Which of 8 crystals that contain gallium has an isotopically pure lattice thermal conductivity at 300 K of 28.2 W/(m K), within 3.0 W/(m K)? The isotopically pure lattice thermal conductivity at 300 K is calculated for one candidate at a time. The calculations use PBEsol in VASP 6.6.1.

We start from known values. Earlier calculations give the transverse speed of sound of all candidates, listed here.

\begin{tabular}{lrr}
\hline
candidate & structure & transverse speed of sound (km/s) \\
\hline
Ga3Sb2P & Imm2 & 2.64 \\
Al2GaSb2As & Cm & 2.67 \\
Ga4AsP3 & P-43m & 3.36 \\
Al3GaSb4 & I-42m & 2.54 \\
ZnGa2S4 & I-4 & 2.81 \\
GaAlN2 & I-42d & 4.87 \\
GaInN2 & I-42d & 3.37 \\
AlGa2N3 & I-4m2 & 4.59 \\
\hline
\end{tabular}

The choice is guided by earlier results. In crystals that contain gallium, the transverse speed of sound and the isotopically pure lattice thermal conductivity at 300 K mostly rise together. A higher transverse speed of sound points to a higher isotopically pure lattice thermal conductivity at 300 K.

The first candidate is ZnGa2S4. Its isotopically pure lattice thermal conductivity at 300 K comes out at 13.2 W/(m K). Too low. The next candidate needs a higher transverse speed of sound. That is GaInN2, at 3.37 km/s. Its result is 61.3 W/(m K). Too high. The next candidate needs a lower transverse speed of sound. That is Ga4AsP3, at 3.36 km/s. Its result is 45.5 W/(m K). The search ends here without a match. The results so far and the guiding rule place the wanted transverse speed of sound between 2.81 km/s and 3.36 km/s. No untried candidate falls in that range. The closest result came from ZnGa2S4, with 13.2 W/(m K).